Among 9 crystals that contain silicon, the workflow searches for one with an effective electron mass of 0.419 mₑ within 0.020 mₑ. The effective electron mass is obtained from r2SCAN calculations in the unnamed code, one candidate at a time.

Previous calculations have determined the minimum direct gap of each candidate. These values are collected in the table below.

```
candidate          minimum direct gap (eV)
Si4PbC5 (I-4m2)                        1.2
MgSiN2 (Pna2_1)                        5.2
BeSiN2 (Pna2_1)                        6.0
Si3GeO8 (C2/m)                         4.9
Si3GeSeN4O (P1)                        4.3
Hf2SiSnO8 (Immm)                       2.7
Sr2SiGeO6 (Fm-3m)                      2.1
SiS2 (C222_1)                          3.1
MgAu2SiSe3S (Cm)                       1.0
```

In earlier results for crystals that contain silicon, the effective electron mass mostly rises with the minimum direct gap, so that a larger minimum direct gap goes with a larger effective electron mass. The candidates are chosen accordingly.

For the first candidate, Sr2SiGeO6, the calculation gives 0.266 mₑ. Since the value is too low, a candidate with a larger minimum direct gap is chosen next. This is SiS2, whose minimum direct gap is 3.1 eV, and its result is 0.958 mₑ. By a straight line through the two latest results, the target lies near a minimum direct gap of 2.3 eV. So next is Hf2SiSnO8, at 2.7 eV: 0.419 mₑ. This crystal is the one that was looked for, so the search ends here.